Target volume per atom of MnSiSb2 (P3m1): determination of the required biaxial strain in the (0001) plane

Sought is the biaxial strain in the (0001) plane at which MnSiSb2 (P3m1) has a volume per atom of 26.329 Å³, within 0.080 Å³. Calculations with LDA in VASP are used. Calculations can be carried out only at -1.5, 0, +1.5 and +3 %.

At 0 %, a value of 25.320 Å³ is obtained. It is known that stretching a crystal usually gives it more volume. With the current value too low, +3 % was therefore chosen next, and 26.306 Å³ was obtained. The target of 26.329 Å³ is thus met within the tolerance, and the search is concluded after two runs.